### Control of band gap in ZrSiC2 (P3m1) by biaxial strain in the (0001) plane

We determine the biaxial strain in the (0001) plane at which the band gap of ZrSiC2 (P3m1) reaches 0.798 eV to within 0.006 eV, using LDA calculations in VASP. Structural relaxation was carried out beforehand at the r2SCAN level. Runs are available exclusively at -1.6, -0.8, 0, +0.8 and +1.6 %, and no intermediate settings were examined.

The first calculation, at 0 %, gives 0.827 eV.

The value so far is above the target. To establish the direction of change, a second run is made at -1.6 %, returning 0.768 eV.

From a linear estimate through the last two points, the target should lie at roughly -0.79 %. At -0.8 %, the closest available setting, we obtain 0.798 eV.

The target is reproduced within the tolerance, and the search terminates at this point.